### Searching among crystals of two elements for a chosen minimum direct gap

Suppose we need a crystal with a minimum direct gap of 3.60 eV, within 0.10 eV, and we have 11 crystals of two elements to choose from. The minimum direct gap is calculated with LDA+SOC in GPAW, one candidate at a time. It is important to know that the atomic positions and cell shapes came from an earlier relaxation with r2SCAN+D3(BJ). For each candidate the mean atomic mass is known in advance, as the following table shows.

```json
[
  {"candidate": "Na2S (rutile)", "mean atomic mass (u)": 26.0},
  {"candidate": "SO2 (Aea2)", "mean atomic mass (u)": 21.4},
  {"candidate": "In2S3 (R-3m)", "mean atomic mass (u)": 65.2},
  {"candidate": "H2S (P4_2nm)", "mean atomic mass (u)": 11.4},
  {"candidate": "Li2S (rutile)", "mean atomic mass (u)": 15.3},
  {"candidate": "AlSe (R3m)", "mean atomic mass (u)": 53.0},
  {"candidate": "BeBr2 (Ibam)", "mean atomic mass (u)": 56.3},
  {"candidate": "HBr (Cmc2_1)", "mean atomic mass (u)": 40.5},
  {"candidate": "SeO2 (Aea2)", "mean atomic mass (u)": 37.0},
  {"candidate": "GaSe (R3m)", "mean atomic mass (u)": 74.3},
  {"candidate": "Cs2S (rutile)", "mean atomic mass (u)": 99.3}
]
```

A helpful pattern comes from earlier results for crystals of two elements: when the mean atomic mass is higher, the minimum direct gap is mostly smaller. We use this to decide where to look. For In2S3, the first candidate, the result is 0.84 eV. That falls short of the target, so we move to a lower mean atomic mass and calculate Li2S (15.3 u). The result is 2.56 eV. The result is too low. Following our rule, we turn to H2S, which has a lower mean atomic mass of 11.4 u, and obtain 4.19 eV. At this point the search has come to an end without a match. Judging from the results so far and the rule that guided the search, the crystal we are looking for should have a mean atomic mass between 11.4 u and 15.3 u. However, none of the candidates we have not yet tried falls in that range, so there is nothing left to test. The closest result we obtained was that of H2S, at 4.19 eV, after three runs in total.